This section describes a search among 12 crystals of four elements for an effective electron mass of 0.38 mₑ, within a tolerance of 0.02 mₑ. Each candidate was calculated in turn with PBEsol+D3 as implemented in SIESTA 5.4.2. All structures were taken from an earlier relaxation with PBEsol.

From earlier calculations, the band gap of each candidate is known. We list these values here.

```
candidate	band gap (eV)
La2AlGaO6 (P4/mmm)	3.355
AlGaInAs3 (Cm)	0.671
Al2GaSbP2 (Cm)	0.729
MgZn2Cd3Te6 (P3m1)	0.999
LiH2ClO (Cmcm)	5.568
CsRbPb2Cl6 (Pmn2_1)	3.147
LiH2IO (Cmcm)	3.801
Sr3LiAsO6 (R-3c)	2.854
Cs2Sr2Br3Cl3 (P-4m2)	4.557
Si2GeSnO8 (Cmm2)	2.188
MgZnHgTe3 (Cm)	0.796
Al3In2SbAs4 (R3m)	0.449
```

For crystals of four elements, earlier results indicate that the effective electron mass is mostly larger where the band gap is larger. The choice of candidates follows this trend. The first candidate is LiH2ClO, whose effective electron mass comes out as 0.45 mₑ. This is above the target, so we turned to LiH2IO, whose band gap of 3.801 eV is smaller. Its result is 0.32 mₑ. Fitting a straight line to the last two results gives a band gap of about 4.617 eV for the target. The next candidate is Cs2Sr2Br3Cl3 (4.557 eV), the nearest one remaining, which gives 0.37 mₑ. This crystal satisfies the target of 0.38 mₑ, which ends the search.